# Screening of crystals of four elements for a target band gap

The search concerns which of 10 crystals of four elements has a band gap of 2.3 eV to within 0.1 eV. Candidates are evaluated one by one using vdW-DF-cx in SIESTA. The crystal structures had been relaxed beforehand with PBE. The table below lists the previously known mean atomic mass of each candidate.

| candidate | mean atomic mass (u) |
|---|---|
| Al7SbAs3P3 (P1) | 44.88 |
| Si2GeSnO8 (Pmmm) | 31.29 |
| BaMnPbSb (Imm2) | 130.31 |
| Mg2SiSnO6 (Cm) | 29.14 |
| La2MnAlO6 (P4/mmm) | 45.57 |
| Ti3Co2NiGe3 (Amm2) | 59.78 |
| La2ZrS2N2 (P-6m2) | 65.88 |
| SiGe2SnO8 (Cmm2) | 35.00 |
| Sr2HfTaO6 (P4/mmm) | 63.07 |
| La2VRuO6 (P4/mmm) | 52.58 |

Among crystals of four elements, a smaller band gap has mostly been found together with a higher mean atomic mass in earlier work. The selection is guided accordingly. The search begins with Ti3Co2NiGe3, for which a band gap of 0.0 eV is calculated. Since this result is too low, a crystal with a lower mean atomic mass is selected next: Mg2SiSnO6, with 29.14 u, which gives 2.3 eV. The target of 2.3 eV is thus met by this crystal, and no further candidates were examined.